Which of 12 crystals that contain lithium has a maximum zone-centre phonon frequency without LO shift of 808 cm⁻¹, within 20 cm⁻¹? We calculate the maximum zone-centre phonon frequency without LO shift with PET-OMAD-S in UPET 0.3.1, one candidate at a time.

Earlier calculations provide the bulk modulus of all candidates, listed here.

\begin{tabular}{lrr}
\hline
candidate & structure & bulk modulus (GPa) \\
\hline
NaLiSc2S4 & P4/mmm & 75.61 \\
LiMg2Pt & Heusler & 71.74 \\
Li2NbBiO6 & R3 & 106.96 \\
LiTi2N3 & Cmcm & 132.47 \\
Li2MgCd & F-43m & 32.04 \\
LiAg2 & CdI2 type & 68.46 \\
Li2TaSbO6 & P4/m & 154.34 \\
Li2Nb3TeS6 & Amm2 & 63.08 \\
LiI & rock salt & 21.73 \\
LiIn2Ru & Heusler & 104.00 \\
LiPtClO6 & P312 & 80.73 \\
LiMoSe2 & R-3m & 64.56 \\
\hline
\end{tabular}

Earlier results for crystals that contain lithium show that those with a higher bulk modulus mostly have a higher maximum zone-centre phonon frequency without LO shift, and we use this to guide the choice.

The first candidate is LiMoSe2, and its maximum zone-centre phonon frequency without LO shift comes out as 319 cm⁻¹.

Since the result is below the target, the next candidate should have a higher bulk modulus. We choose Li2TaSbO6 (154.34 GPa), which gives 849 cm⁻¹.

We next take LiTi2N3, whose bulk modulus of 132.47 GPa is closest to the linear estimate of 147.39 GPa from the last two results. It gives 795 cm⁻¹.

The result is within the tolerance, so this is the crystal we were looking for.